# Finding the biaxial strain in the (001) plane that gives Si (diamond) a chosen minimum direct gap

Using SCC-DFTB in DFTB+, I searched for the biaxial strain in the (001) plane at which Si (diamond) has a minimum direct gap of 1.44 eV, within 0.01 eV. My runs can be set up at -2.25, -1.5, -0.75 and 0 % and nowhere else.

I started at 0 %, which gives 1.27 eV. My first run used a setting at one end of the range, and its value came out too low. That leaves only the settings on one side, so I ran -0.75 % next. It gives 1.33 eV. A straight line through the two latest runs points to about -2.12 %. The nearest available setting is -2.25 %, where I obtained 1.44 eV. The result meets the target of 1.44 eV within the tolerance, so the search ends after three runs.

The table below records every run, in the order in which I performed them.

\begin{tabular}{lr}
\hline
strain (\%) & minimum direct gap (eV) \\
\hline
0 & 1.27 \\
-0.75 & 1.33 \\
-2.25 & 1.44 \\
\hline
\end{tabular}